This section asks what biaxial strain in the (001) plane brings the mean nearest-neighbour distance of MgZn3O4 (Pmm2) to 1.9644 Å. A tolerance of 0.0004 Å applies, and the calculations use SCAN in VASP 6.6.1. No settings other than -1.5, -0.75, 0, +0.75 and +1.5 % can be run.

Starting at +0.75 %, the calculation returns 1.9673 Å. The value so far is too high. It is known that stretching a crystal usually moves its atoms apart. The next run therefore uses 0 %, which gives 1.9642 Å. With this value the target is reached within the tolerance. The search is complete.